Determination of the biaxial strain in the (001) plane at which Al2CoAg (P4/mmm) attains a given mean nearest-neighbour distance

The mean nearest-neighbour distance of Al2CoAg (P4/mmm) is to be brought to 2.5421 Å, with a tolerance of 0.0010 Å, by varying the biaxial strain in the (001) plane. All values are obtained from PET-OMat-S calculations in UPET. The settings at which a calculation may be performed are restricted to -3, -2, -1 and 0 %.

A starting value of 2.5695 Å is obtained at 0 %.

The next setting is fixed by the observation that stretching a crystal usually moves its atoms apart. As the present value is too high, the run is made at -1 %. It gives 2.5617 Å.

A straight-line estimate from the last two runs gives approximately -3.5 %. The nearest possible setting, -3 %, is taken, and a value of 2.5423 Å results.

This is within the tolerance, and the search is ended.